**A screen of crystals of three elements by minimum direct gap**

Out of 9 crystals of three elements, which one has a minimum direct gap of 3.90 eV (within 0.10 eV)? To find out, we calculated the minimum direct gap for the candidates one after the other, using LDA in SIESTA. We did not relax the structures in this step. They had already been relaxed with r2SCAN. The known mean atomic mass values of the candidates are these:

| candidate | structure | mean atomic mass (u) |
|---|---|---|
| Al4GeO8 | C2/m | 23.7 |
| ZrHfO4 | P4/mmm | 55.6 |
| Mg7ZnO8 | P2/m | 22.7 |
| YAl2N3 | C2/c | 30.8 |
| Ga5InP6 | P3m1 | 54.1 |
| AlBN2 | Pmn2_1 | 16.5 |
| Ca3WO6 | R-3 | 40.0 |
| GaIn3P4 | P3m1 | 67.3 |
| Ge2SnO6 | C2/c | 40.0 |

To pick candidates, we used a trend from earlier results for crystals of three elements. There, a higher mean atomic mass mostly comes with a smaller minimum direct gap. We started with YAl2N3, which gives 2.01 eV. This is lower than we want, so we went to AlBN2, whose mean atomic mass of 16.5 u is lower. We get 4.62 eV. The linear estimate from the last two results is a mean atomic mass of about 20.4 u. We chose Mg7ZnO8, the nearest of those left at 22.7 u, and got 3.91 eV. This matches 3.90 eV within the tolerance, so the search is over.